Tuning the band gap of YSc2In3N6 (C2/m) by biaxial strain in the (010) plane

Find the biaxial strain in the (010) plane at which YSc2In3N6 (C2/m) has a band gap of 1.77 eV, within 0.01 eV. The runs use PBEsol in VASP 6.6.1. Runs are possible only at 0, +0.5, +1 and +1.5 %.

A first run at 0 % yields 1.81 eV. Result of the first run: too high, at the end of the range. Hence the search continues on the one remaining side, with +1 %, which gives 1.70 eV.

A linear estimate gives about +0.36 %. The nearest setting that can be run is +0.5 %. It gives 1.77 eV. Answer: +0.5 %, which gives 1.77 eV. Three runs were needed in all.